To find the biaxial strain in the (110) plane at which SrF2 (fluorite) has a minimum direct gap of 9.12 eV (within 0.01 eV), calculations were run with HSE06@PBE using GPAW. The crystal structures had been relaxed with PBEsol before these calculations were made. Within this data set, results can only be looked up at -1.5, -0.75, 0, +0.75 and +1.5 %.

The first run, at 0 %, gives 9.17 eV.

The value is above the target, and a single run does not show the direction to take. A second run at +0.75 % gives 9.12 eV. This is within the tolerance, and the search ends after two runs.